For MgCd5Te3Se3 (P3m1), the task is to locate the strain along [0001] under uniaxial stress that gives a minimum direct gap of 0.264 eV, with a tolerance of 0.005 eV. The runs are done with PBEsol in VASP 6.6.1. We cannot choose the setting freely, because runs are possible only at -1, -0.5, 0, +0.5 and +1 %.

At 0 %, the starting point, the result is 0.300 eV. That is too high, and a single run does not show which way to move, so a second run follows at -1 %. It gives 0.347 eV. Drawing a straight line through the last two results, we expect the target near +0.77 %. We run the closest available setting, +1 %, and obtain 0.253 eV. Since the results at 0 % and +1 % bracket the target, we choose +0.5 %, which lies between them, and obtain 0.276 eV. At this point the target of 0.264 eV is bracketed by the neighbouring settings +0.5 % and +1 %, yet both results still miss the tolerance. The closest result belongs to +1 %, namely 0.253 eV. If we join the two results by a straight line, it crosses the target at about +0.76 %.